### Which pressure gives AlP (wurtzite) the wanted minimum direct gap?

For AlP (wurtzite), the task is to find the pressure at which the minimum direct gap comes to 3.043 eV, give or take 0.010 eV. The runs were done with rSCAN in VASP. Since the calculations can only be done at 0, 2, 4 and 8 GPa, the question really comes down to which of these settings gets closest.

The first run, at 0 GPa, gives 2.904 eV. Starting at an extreme setting has a useful consequence here: the value was too low, so every remaining candidate lies on the same side. The next run used 2 GPa and returned 2.980 eV. From the last two runs, a linear estimate gives about 3.7 GPa. Taking the nearest available setting, 4 GPa, the result is 3.050 eV. That is close enough to 3.043 eV, so no further runs were needed.